We require the pressure that brings the density of MgCu2F12 (P-4m2) to 3.21 g/cm³ (tolerance 0.01 g/cm³). Runs were made with Quantum ESPRESSO 7.5 at the rev-vdW-DF2 level. For this study, calculations are possible at 0, 0.5, 1 and 2 GPa and at no other setting.

The first run, at 0 GPa, gives 3.15 g/cm³. Because pressure raises the density, a value that is too low points towards 1 GPa. That setting is run next and yields 3.27 g/cm³. A straight line through the last two runs suggests 0.50 GPa. The nearest setting that can be used is 0.5 GPa, giving 3.22 g/cm³. The value falls within tolerance, which concludes the search after three runs.